# Finding the pressure that gives HgPbTe2 (R-3m) the wanted mean nearest-neighbour distance

At which pressure does the mean nearest-neighbour distance of HgPbTe2 (R-3m) reach 3.050 Å, within 0.004 Å? I ran PBEsol calculations in VASP to find out. The runs are limited to the following settings: 0, 1, 2 and 3 GPa.

First run at 2 GPa: 3.040 Å.

The value so far is too low. Since pressure usually brings the atoms closer together, the next run goes to 1 GPa, which gives 3.058 Å.

The target of 3.050 Å lies between the results for 1 GPa and 2 GPa, which are neighbouring settings, but neither result is within the tolerance. The closest is 1 GPa, with 3.058 Å. A straight line between the two results reaches the target at about 1.4 GPa.